I want the biaxial strain in the (0001) plane that brings the minimum direct gap of Si2Ge (P-3m1) to 0.722 eV, within 0.040 eV, and I find it through PBE calculations in FLEUR MaX-R8.1. The geometries come from a prior relaxation carried out with PBEsol. The workflow only runs at a fixed set of settings, so I can choose among 0, +1.2, +2.4 and +3.6 % and no other values.

Starting at 0 %, I get 1.221 eV. Because the first run, at the end of the range, gave a value that was too high, I could only move in one direction. I chose +2.4 % and obtained 0.714 eV. The search is complete after two runs, as the result falls within the tolerance. If I interpolate between the runs, exactly 0.722 eV corresponds to roughly +2.36 %.